The task is to find, among 8 crystals that contain indium, one whose elastic constant C11 is 317.79 GPa within 9.00 GPa. The elastic constant C11 comes from PET-OMat-S calculations in UPET 0.3.1, run for one candidate at a time. The table lists the mean nearest-neighbour distance for each candidate, as obtained in earlier calculations.

```
candidate   structure  mean nearest-neighbour distance (Å)
InCuAuSb         P3m1                               2.7124
Cr3In2Fe3       P-6m2                               2.4693
Ga2InN3         P-3m1                               2.1875
InAuPdSb         P3m1                               2.7840
GaIn2N3        I4/mmm                               2.2032
InNiCuAg        F-43m                               2.7117
TiAlInCu         P4mm                               2.6875
LaIn3      Cu3Au type                               3.3914
```

In earlier results for crystals that contain indium, the mean nearest-neighbour distance and the elastic constant C11 mostly move in opposite directions. A larger mean nearest-neighbour distance therefore points to a lower elastic constant C11, and that guides the choice.

I started with InCuAuSb and got an elastic constant C11 of 100.44 GPa. Since the value falls short, a candidate with a smaller mean nearest-neighbour distance comes next. That is Ga2InN3 (2.1875 Å), which gives 352.12 GPa. A linear estimate from the last two points places the target near a mean nearest-neighbour distance of 2.2591 Å. The nearest candidate left is GaIn2N3 (2.2032 Å), which gives 323.27 GPa. That matches the target within the tolerance, so the search stops with this crystal.